Here the target is a minimum direct gap of 0.92 eV for ZrPbN2 (P3m1), within 0.02 eV, and the quantity we vary is the pressure. Calculations are done with r2SCAN+rVV10 in the unnamed code. Keep in mind that calculations are available only at 0, 1.5, 3, 4.5 and 6 GPa, so the answer has to be one of these settings.

Starting at 0 GPa, we find 1.31 eV.

Result of the first run, at an extreme setting: too high. Settings on one side are therefore excluded, and 1.5 GPa is run next. It gives 1.18 eV.

Fitting a straight line to the last two results suggests 4.5 GPa. Rounding to the nearest available setting, we run 4.5 GPa and get 0.99 eV.

A straight line through the last two runs reaches the target at about 5.6 GPa. The nearest available setting is 6 GPa, which gives 0.91 eV.

This is within the tolerance, so the search stops here.